### Which of the films that contain nitrogen has the wanted ionisation energy?

The goal is an ionisation energy of 3.44 eV, within 0.10 eV. The candidates are 13 films that contain nitrogen. We calculate them one after the other with LDA, using GPAW. For each candidate, the mean nearest-neighbour distance is known from earlier work. Here are the values.

```
candidate	crystal structure	film	mean nearest-neighbour distance (Å)
CuPN2(110)	I-42d	7.7 Å	1.6990
YN(001)	rock salt	9.6 Å	2.3049
Ge3N4(0001)	P6_3/m	7.7 Å	1.7964
Si2GeN4(010)	P2_1/m	7.4 Å	1.7027
SrHfN2(11-20)	R-3m	9.9 Å	2.1842
SiGeN2O(010)	Cc	5.6 Å	1.6728
AlN(10-10)	wurtzite	8.0 Å	1.8135
B5P3N2(110)	–	8 Å, N at the surface	1.7288
NaCNO(11-20)	R3m	5.2 Å	1.4580
Al4As3N(10-10)	–	14 Å, N at the surface	2.2361
ZnGeN2(100)	Pna2_1	8.1 Å	1.8256
Sc2InN3(110)	I4/mmm	6.7 Å	2.1780
Al2PN(11-20)	P3m1	3.4 Å	1.9001
```

Among films that contain nitrogen, the ionisation energy is mostly lower where the mean nearest-neighbour distance is larger. This is known from earlier results. We choose candidates with it in mind. The search begins with Si2GeN4(010), which gives 6.04 eV. The result is too high, so we go to a larger mean nearest-neighbour distance. The next candidate is YN(001) (mean nearest-neighbour distance 2.3049 Å). We get 3.44 eV. This matches the target of 3.44 eV. The search ends here.